## Locating a prescribed ionisation energy among films with (100) faces that contain arsenic

We seek, among 11 films with (100) faces that contain arsenic, one whose ionisation energy is 4.865 eV within 0.020 eV, calculating the ionisation energy of one candidate at a time with PBEsol in VASP 6.6.1.

Band gap of the candidates, from earlier calculations:

```
candidate,crystal structure,film,band gap (eV)
AlIn2As3(100),Imm2,4.2 Å,1.619
Ga3In2As4P(100),I-4m2,6.1 Å,0.165
AlGa2As3(100),Imm2,8.1 Å,0.966
Al3SbAs2(100),Imm2,10.3 Å,0.605
Ga2AsP(100),Pmn2_1,3.9 Å,1.632
AlGa4As5(100),Imm2,8.1 Å,0.970
Al2AsP(100),Pmn2_1,5.9 Å,1.076
Zn2GeSnAs4(100),I-4,5.7 Å,0.165
Ga5SbAs4(100),Imm2,8.1 Å,0.865
BaCa2As2(100),Cmc2_1,9.3 Å,0.451
ZnNiAs2Te2(100),Pmn2_1,4.3 Å,0.585
```

In earlier results for films with (100) faces that contain arsenic, the ionisation energy is mostly higher where the band gap is larger. This is used to select among the candidates.

First candidate: Al2AsP(100), with an ionisation energy of 5.615 eV. The result exceeds the target. Next: BaCa2As2(100), whose band gap is smaller (0.451 eV). Result: 3.095 eV. A straight line through the last two results puts the target at a band gap of about 0.890 eV. Nearest among those left: Ga5SbAs4(100) (0.865 eV), which gives 4.867 eV. This crystal is the one sought, and the search ends.